So for TiAl (P4/mmm), we're looking for the pressure where the product of resistivity and mean free path comes out at 7.70 ×10⁻¹⁶ Ω m², within 0.05 ×10⁻¹⁶ Ω m². The runs are PBEsol, done in the unnamed code. We can't pick any setting we like. We can run at 0, 5, 10, 15 and 20 GPa, and only there.

The first run is at 0 GPa, and it gives 8.63 ×10⁻¹⁶ Ω m². The first run used the extreme setting. Its value came out too high. That leaves one direction. We try 10 GPa and get 8.06 ×10⁻¹⁶ Ω m². Put a straight line through those two points. The target sits at roughly 16.3 GPa. We run 15 GPa, the nearest setting, and get 7.84 ×10⁻¹⁶ Ω m². Draw a straight line through the last two runs. It hits the target at about 18.2 GPa. The nearest setting we can use is 20 GPa. There we get 7.67 ×10⁻¹⁶ Ω m². This one is within the tolerance. So we are finished. It took four runs.